Locating the pressure that yields the required band gap in HgH4C3I2N (P-1)

The aim is to find the pressure at which the band gap of HgH4C3I2N (P-1) reaches 2.05 eV, to within 0.05 eV. This is determined from calculations with r2SCAN+D4 in the unnamed plane-wave code. Runs can be carried out at 0, 2, 4 and 8 GPa, and nowhere in between.

A first run at 0 GPa yields 2.54 eV. With the first result too high at an end of the range, only one side of the settings was left to try. Setting 4 GPa came next and yielded 1.87 eV. The last two runs, joined by a straight line, reach the target at approximately 2.9 GPa. The next run is therefore at 2 GPa, which gives 2.08 eV. This meets the target within the tolerance, so the search is complete after three runs.

All runs described above are listed below in the order in which they were carried out.

```
pressure (GPa)  band gap (eV)
0                        2.54
4                        1.87
2                        2.08
```